**Screening of crystals that contain vanadium for a target volume per atom**

Among 12 crystals that contain vanadium, a crystal with a volume per atom of 13.992 Å³ within 0.300 Å³ is sought. The volume per atom is calculated for one candidate at a time, with PBEsol in Quantum ESPRESSO. Each candidate is listed below with its known mean atomic mass.

| candidate | mean atomic mass (u) |
|---|---|
| TaVSi4 (F222) | 57.4 |
| Nb3V2N5 (Amm2) | 45.1 |
| VCo3N (Pm-3m) | 48.3 |
| V2Co (antifluorite) | 53.6 |
| V4Al2CO (P-3m1) | 35.7 |
| Zr2Hf2VN5 (R-3m) | 66.0 |
| VGe3 (Pm-3n) | 67.2 |
| V3Te4 (C2/m) | 94.7 |
| NbVIn2O8 (P2) | 41.8 |
| VW2Si3Ge3 (I4mm) | 80.1 |
| ZrTi2VGe4 (Pmmm) | 66.1 |
| HfVAl2Sb2 (F222) | 87.8 |

Earlier results for crystals that contain vanadium show that those with a higher mean atomic mass mostly have a larger volume per atom. For crystals that contain vanadium, this is used to guide the choice. Calculation of the first candidate, V3Te4, yields 21.209 Å³. A lower mean atomic mass is sought because the last value is too high. The candidate TaVSi4 (57.4 u) is taken and gives 13.487 Å³. As the last value lies below the target, Zr2Hf2VN5, with a higher mean atomic mass of 66.0 u, follows. It yields 10.978 Å³. The value obtained for Zr2Hf2VN5 moved in the wrong direction, so the mean atomic mass alone does not decide the outcome. Further candidates are calculated. With the result too low, VW2Si3Ge3 is calculated next, as its mean atomic mass of 80.1 u is higher. The value obtained is 13.861 Å³. The result for VW2Si3Ge3, 13.861 Å³, meets the target.